## Tuning the mean nearest-neighbour distance of ZrHf3C4 (R-3m) by strain along [0001] under uniaxial stress

The question is which strain along [0001] under uniaxial stress brings the mean nearest-neighbour distance of ZrHf3C4 (R-3m) to 2.324 Å, within 0.001 Å. It is answered by PET-OMat-S calculations carried out with UPET. Runs are available at -2.25, -1.5, -0.75 and 0 % and at no intermediate or further settings.

A first run at 0 % results in 2.327 Å.
It is known that stretching a crystal usually moves its atoms apart. With the current value too high, this points to −1.5 % as the next setting. The run gave 2.321 Å.
A linear estimate from the last two results gives about −0.75 %. The closest setting that can be used is −0.75 %, and it gives 2.324 Å.
This is sufficiently close to the target of 2.324 Å, so the search ends after three runs.